Using PBE in SIESTA, we will calculate the ionisation energy of 12 films with (10-10) faces one by one until we find one at 4.983 eV, allowing a deviation of 0.200 eV. The table below collects the band gap for all candidates, known from earlier calculations.

| candidate | crystal structure | film | band gap (eV) |
|---|---|---|---|
| MgZn3CdHgO6(10-10) | – | 10 Å, Hg at the surface | 1.33 |
| PtTe2(10-10) | CdI2 type | 3.5 Å | 0.44 |
| CdS(10-10) | wurtzite | 10.7 Å | 1.63 |
| BeO(10-10) | wurtzite | 11.7 Å | 6.13 |
| MgZn3CdGeO6(10-10) | – | 10 Å, Ge at the surface | 1.45 |
| HfC(10-10) | P6_3mc | 9.8 Å | 0.19 |
| InP(10-10) | wurtzite | 7.3 Å | 1.27 |
| YF3(10-10) | P-3m1 | 6.8 Å | 7.16 |
| ZnSe(10-10) | – | 14 Å, Se at the surface | 1.70 |
| Al5GaN6(10-10) | P31m | 9.4 Å | 2.83 |
| MgS(10-10) | P6_3mc | 10.5 Å | 0.18 |
| NaS(10-10) | P-62m | 4.4 Å | 1.15 |

What do earlier results for films with (10-10) faces tell us? Mostly, a larger band gap goes together with a higher ionisation energy, and we will let this guide the choice. We begin with YF3(10-10). Its calculated ionisation energy is 8.681 eV. That is too high, so next is a crystal with a smaller band gap: CdS(10-10), at 1.63 eV. It gives 5.911 eV. Because the result is too high, we choose PtTe2(10-10), whose band gap of 0.44 eV is smaller. Its result is 4.894 eV. That value is close enough to the target of 4.983 eV, and this crystal is the one the search was after. It took three runs.